Our question: at what biaxial strain in the (100) plane does the minimum direct gap of Zn2SiGeN4 (P2_1) reach 2.542 eV, within 0.040 eV? We answer it with PBE+D3 calculations in SIESTA. The crystal structures were relaxed beforehand, with PBE. Runs are possible at 0, +1.5, +3 and +4.5 %, and at no other setting.

We begin with a run at +3 %. It returns 2.268 eV.
The result lies below the target. One run gives no direction, so we test 0 %. That gives 2.757 eV.
A linear estimate from the last two runs puts the target near +1.3 %. We take the closest setting we have, +1.5 %. The result is 2.523 eV.
This is within the tolerance, and the search ends. In total we made three runs.